To find the strain along [11-20] under uniaxial stress at which YCo5 (P6/mmm) has a volume per atom of 13.756 Å³ (within 0.004 Å³), I ran PET-OMat-S calculations in UPET 0.3.1. Runs are restricted to the following settings: 0, +0.5, +1 and +1.5 %.

The first run is at +0.5 % and gives 13.733 Å³.

So far the value is too low. The next setting follows from the fact that stretching a crystal usually gives it more volume, which points to +1.5 %. Its result is 13.786 Å³.

Linearly, the last two runs point to about +0.93 %. The nearest setting is +1 %, and the calculation there gives 13.759 Å³.

That is within the tolerance, so the search stops here.